# Searching crystals of space group Imm2 for a target band gap

The task is to find, among 10 crystals of space group Imm2, one with a band gap of 1.69 eV (within 0.07 eV). Candidates are calculated one by one using PBE in VASP 6.6.1. The mean atomic mass of each candidate is known in advance and listed here.

| candidate | mean atomic mass (u) |
|---|---|
| GeSb2Te3Se | 111 |
| HfTiCrN3 | 53 |
| Be4CdSe4S | 50 |
| Al2GaP3 | 36 |
| Al2InSbAs2 | 73 |
| ZrHfTaNb2N5 | 71 |
| SbAsTe2Se | 106 |
| Al5Sb2As2P | 56 |
| Hf3Ge3N8 | 62 |
| TiTaS2 | 73 |

Among crystals of space group Imm2, a higher mean atomic mass has mostly gone with a smaller band gap in earlier results. That guides the choice here. The search opens with GeSb2Te3Se, whose band gap is 0.00 eV. The last result sits below the target. Next comes ZrHfTaNb2N5, with its lower mean atomic mass of 71 u, and it gives 0.00 eV. That is below the target. A crystal with a lower mean atomic mass should help, so Al2GaP3 (36 u) is next, giving 1.65 eV. This crystal meets the target, and we stop.